Which of 10 crystals of space group I4_1/amd that contain oxygen has a density of 3.913 g/cm³, within 0.200 g/cm³? To answer this, we calculate the density of one candidate after another with MACE-MPA-0 in MACE 0.3.16. The mean atomic mass of each candidate is already known and is listed below.

| candidate | mean atomic mass (u) |
|---|---|
| Fe2PO5 | 27.8 |
| PdO2 | 46.1 |
| SrCrO4 | 33.9 |
| HfO2 | 70.2 |
| IrO2 | 74.7 |
| NaLaO2 | 48.5 |
| BaCu2O2 | 59.3 |
| ScVO4 | 26.6 |
| NbBO4 | 28.0 |
| Sn2O | 84.5 |

The choice is guided by a tendency seen in earlier results for crystals of space group I4_1/amd that contain oxygen: a higher mean atomic mass mostly goes with a higher density. We begin with IrO2, for which the calculation gives 9.653 g/cm³. Too high a value calls for a lower mean atomic mass. The next candidate is ScVO4, at 26.6 u, and it yields 3.611 g/cm³. The last two results suggest, on a straight line, a mean atomic mass of about 29.0 u. We therefore calculate NbBO4, whose mean atomic mass of 28.0 u is the closest remaining, and obtain 5.049 g/cm³. The result exceeds the target. We therefore turn to Fe2PO5, whose mean atomic mass is lower at 27.8 u, and obtain 3.963 g/cm³. The result matches the target of 3.913 g/cm³ within the tolerance, so this is the crystal we were looking for.